Here the target is a mean nearest-neighbour distance of 2.681 Å, within 0.030 Å. There are 9 crystals of space group P4/nmm to choose from. We work through them one at a time with optB88-vdW in CP2K. The known values of mean atomic mass for the candidates are as follows.

| candidate | mean atomic mass (u) |
|---|---|
| HfTaSi | 129 |
| SrRuN2 | 54 |
| TaVSi | 87 |
| SrSnN2 | 59 |
| ZrSiTe | 82 |
| AlAu | 112 |
| MoSO | 48 |
| WO3 | 58 |
| LaPd2Sb2 | 119 |

Among crystals of space group P4/nmm, a higher mean atomic mass mostly goes with a larger mean nearest-neighbour distance. We use this to choose the next candidate. First up is ZrSiTe, with a result of 2.808 Å. That is too high. So we pick a crystal with a lower mean atomic mass: WO3, whose mean atomic mass is 58 u. It gives 1.829 Å. The result is below the target. We move to SrSnN2, with a higher mean atomic mass of 59 u. Its result is 2.199 Å. The search ends here without a match. The results so far and the rule behind the search suggest that the wanted crystal should have a mean atomic mass between 59 u and 82 u. None of the untried candidates falls in that range. The closest result was that of ZrSiTe, at 2.808 Å.